## Target lattice parameter c for Hg4Te3Se (Pmm2): scan of share of Te replaced by S

At which share of Te replaced by S does the lattice parameter c of Hg4Te3Se (Pmm2) reach 6.04 Å within 0.02 Å? Determined by calculations with LDA in CP2K. The available settings are limited to 0, 33.3, 66.7 and 100 %.

Run 1 at 0 %: 6.35 Å. 33.3 % is tried next, as the first run, made at the outermost setting, came out too high and left settings on one side only. Result: 6.19 Å. A straight line through the last two runs reaches the target at about 65 %. The nearest available setting, 66.7 %, gives 6.05 Å. That matches 6.04 Å within tolerance, and the search stops here, after three runs.